The elastic constant C11 should be 116.7 GPa, within 10.0 GPa. Candidates: 14 crystals of space group R-3m, calculated in turn with MACE-MPA-0 in MACE. The table lists the mean nearest-neighbour distance of each candidate, taken from earlier calculations.

```
candidate   mean nearest-neighbour distance (Å)
KLuTe2                                    3.175
Zr5C2N3                                   2.312
ErNbC2                                    2.318
LiInS2                                    2.660
Co3Ge2Se2                                 2.404
MnCoS2                                    2.425
Pd2Pt3                                    2.791
Cd2AsCl                                   2.848
TiNbO4                                    2.142
HfSn3Se8                                  2.727
Y2CO                                      2.486
Cd2PI                                     2.852
Sc3NO3                                    2.070
ScIn3Cd2O8                                2.183
```

For crystals of space group R-3m, earlier results link mean nearest-neighbour distance and elastic constant C11: where the mean nearest-neighbour distance is larger, the elastic constant C11 is mostly lower. This sets the order of the search. Starting with TiNbO4: 316.5 GPa. To bring the value down, LiInS2 is chosen for its larger mean nearest-neighbour distance (2.660 Å). Result: 120.9 GPa. Result for LiInS2: 120.9 GPa, which meets the target.